# Locating the strain along [010] under uniaxial stress that gives Al4SbAsP2 (Pmm2) a chosen band gap

Target: a band gap of 0.841 eV for Al4SbAsP2 (Pmm2), within 0.005 eV. The setting varied is strain along [010] under uniaxial stress, and each run uses r2SCAN in VASP. No settings other than -2, -1, 0, +1 and +2 % are available for calculation.

A first run at +2 % yields 0.869 eV. Too high at the first, end-of-range setting. That leaves settings on one side only. The next, 0 %, gives 0.819 eV. A linear estimate from the last two runs puts the target near +0.9 %. The closest setting available, +1 %, gives 0.843 eV. This is within the tolerance, so the search ends.